At which biaxial strain in the (001) plane does the volume per atom of In4SbAs2P (Pm) reach 30.17 Å³, within 0.06 Å³? Calculations with MACE-MPA-0 in MACE 0.3.16 answer this. We can compute the crystal only at -1.5, -0.75, 0, +0.75 and +1.5 %.

The first run, at 0 %, gives 30.43 Å³. The value so far is too high. Since stretching a crystal usually gives it more volume, the next run moves to -0.75 %, which gives 30.14 Å³. That is within the tolerance, so the search stops here.